We sought the share of As replaced by P at which the mean nearest-neighbour distance of Ga2SbAs (P3m1) reaches 2.5126 Å, within 0.0040 Å, using r2SCAN calculations in VASP. Runs can be carried out only at 0, 33.3, 66.7 and 100 %, with no intermediate settings.

At 66.7 %, the initial run returns 2.4565 Å. As the value falls short of the target and one run alone gives no indication of direction, we tried 100 % next and obtained 2.4421 Å. The last step went in the wrong direction, so the next run was made on the other side, at 33.3 %, giving 2.4723 Å. This moves toward the target without reaching it, and the next run, further on at 0 %, yields 2.5127 Å. This value is within the tolerance, so the search ends after four runs. Interpolated between the runs, the setting giving precisely 2.5126 Å lies at about 0.1 %.

The table below lists all of the runs described above, in the order in which they were carried out.

```
share replaced (%),mean nearest-neighbour distance (Å)
66.7,2.4565
100,2.4421
33.3,2.4723
0,2.5127
```